Control of the volume per atom of LuYN2 (P-3m1) by the pressure

The volume per atom of LuYN2 (P-3m1) should reach 12.936 Å³, within 0.050 Å³. The pressure needed for this is found from optB88-vdW calculations in VASP. Calculations are available only at the following settings: 0, 4, 8, 12 and 16 GPa.

The run at 0 GPa comes first and gives 14.029 Å³. Because pressure lowers the volume per atom and the value so far is too high, 4 GPa is the setting to try next. It gives 13.720 Å³. The last two runs, joined by a straight line, meet the target at about 14.1 GPa. The run at 16 GPa, the nearest available, gives 12.962 Å³. The target of 12.936 Å³ is thus met within the tolerance, and the search stops here.

The following table gives every run in order of execution.

\begin{tabular}{lr}
\hline
pressure (GPa) & volume per atom (Å³) \\
\hline
0 & 14.029 \\
4 & 13.720 \\
16 & 12.962 \\
\hline
\end{tabular}